Screening crystals that contain aluminium by mean nearest-neighbour distance

The aim is to find, among 13 crystals that contain aluminium, a crystal whose mean nearest-neighbour distance is 2.737 Å within 0.030 Å. We use PBEsol in VASP 6.6.1 and calculate one candidate at a time.

Each candidate's mean atomic mass is available in advance, as listed below.

| candidate | structure | mean atomic mass (u) |
|---|---|---|
| CaTiAl2O6 | P4/mmm | 23.79 |
| Sr2AlBiO6 | P4/mmm | 50.72 |
| TiAl3C3 | P6_3/mmc | 23.55 |
| GaAlSb2 | P3m1 | 85.06 |
| LiAl2Cu | Heusler | 31.11 |
| Cs2Al2As2O7 | Imm2 | 44.74 |
| MnAl2Cu | P4/mmm | 43.11 |
| ScAlGa2N4 | Cmmm | 33.43 |
| Al2AsP | Cc | 39.96 |
| Hf3Al5 | Pmmm | 83.80 |
| ScAl2InS6 | R3 | 40.61 |
| YAlIn2N4 | Pm | 50.19 |
| AlGa3P4 | P-43m | 45.01 |

In earlier results for crystals that contain aluminium, a higher mean atomic mass usually came with a larger mean nearest-neighbour distance. The search makes use of this.

1. The search begins with Cs2Al2As2O7. Its calculated mean nearest-neighbour distance is 1.972 Å.
2. This is too low, so we go to a crystal with a higher mean atomic mass: Hf3Al5, whose mean atomic mass is 83.80 u. It gives 2.844 Å.
3. Too high, so we pick a lower mean atomic mass. For Sr2AlBiO6, with 50.72 u, we get 2.106 Å.

To sum up the search: to reach 2.737 Å, the wanted crystal would need a mean atomic mass somewhere between 50.72 u and 83.80 u. This follows from the rule we used and from the results we already have. Among the candidates not yet tried, none has a mean atomic mass in that range, so we end the search here. The best we reached was 2.844 Å, for Hf3Al5.